# Screening crystals of space group C2/m for a target Debye temperature

Calculations with PET-OMAD-S in UPET, one candidate at a time, are used to find which of 10 crystals of space group C2/m has a Debye temperature of 700 K, allowing 10 K.

The table below lists the mean atomic mass of each candidate, which is already known.

```
candidate   mean atomic mass (u)
Cu6Ag                         70
Y9Sc2InN12                    49
Nb6CN5                        53
Ta2WMo2                      148
Mg3Sb2                        63
TaNb3V2C6                     53
Zr2Hf2CN3                     74
Ti3Mo4                        75
LaSc6AlN8                     34
YAlGaN3                       38
```

Earlier results for crystals of space group C2/m offer a useful guide: among them, a higher mean atomic mass mostly goes with a lower Debye temperature. That pattern shapes the choice of which candidate to try.

First in line is TaNb3V2C6, with a calculated Debye temperature of 652 K. That is too low, so the next candidate should have a lower mean atomic mass: Y9Sc2InN12, with 49 u. It gives 608 K. Against expectation, Y9Sc2InN12 takes the value away from the target. The mean atomic mass alone cannot decide the matter, and the search goes on. Since the value is below the target, the search moves to a crystal with a lower mean atomic mass, namely LaSc6AlN8 (34 u), which gives 694 K. That falls inside the tolerance, so this is the crystal the search set out to find.